The search concerns 11 crystals that contain aluminium, of which one with a formation energy of -0.32 eV/atom (within 0.02 eV/atom) is wanted. Each formation energy is calculated separately with PET-MAD-S 1.6 in UPET.

The candidates are listed below together with their mean nearest-neighbour distance, taken from earlier calculations.

```
candidate      structure  mean nearest-neighbour distance (Å)
Al2SbP            P4/mmm                                 2.72
AlPt3             I4/mcm                                 2.65
Al2Ga2SbAs3         Amm2                                 2.49
AlB3PN3               Cm                                 1.57
Al2In6Sb2As5P       Imm2                                 2.55
Al6GaAs6P           Imm2                                 2.44
AlGa2In3N6          P3m1                                 1.99
ScAl3In4N8            Cm                                 1.99
AlInAs2             Ima2                                 2.50
AlCu3               Pmmn                                 2.56
AlBP2               P3m1                                 2.09
```

Earlier results for crystals that contain aluminium indicate that a larger mean nearest-neighbour distance mostly comes with a higher formation energy, and the candidates are chosen with this in mind.

The first candidate is AlCu3, for which a formation energy of -0.21 eV/atom is obtained. This is too high, so a crystal with a smaller mean nearest-neighbour distance is taken next: Al6GaAs6P, with 2.44 Å. It gives -0.61 eV/atom. A mean nearest-neighbour distance of about 2.53 Å is estimated for the target by a straight line through the last two points. Al2In6Sb2As5P, with 2.55 Å, comes nearest and yields -0.36 eV/atom. No crystal was found. To reach -0.32 eV/atom, a mean nearest-neighbour distance between 2.55 Å and 2.56 Å would be required according to the results and the search rule, and no untried candidate has one. The value for Al2In6Sb2As5P, -0.36 eV/atom, came closest.